The question here concerns Al2GaAs2P (Cm): what share of P replaced by Te brings its distance to the site's neighbours to 2.6865 Å, give or take 0.0050 Å? Calculations with r2SCAN, carried out in the unnamed code, provide the answer. Runs can be made at 0, 11.11, 16.67 and 25 %, but not at values in between or beyond these.

At 0 %, the initial run gives a value of 2.3818 Å.

The first run already used a setting at one end of the available range, and its value came out too low. Only settings on one side of it are therefore left to try, so the search moves on to 16.67 %, which gives 2.6752 Å.

The previous step moved toward the target without reaching it. We therefore continue to 25 %, where the result is 2.7002 Å.

Although the target of 2.6865 Å lies between the results for 16.67 % and 25 %, which are neighbours among the available settings, neither result is within the tolerance, so no setting meets the requirement. The nearest is 16.67 %, giving 2.6752 Å. Interpolating linearly between the two suggests that the target would be reached at roughly 20.4 %.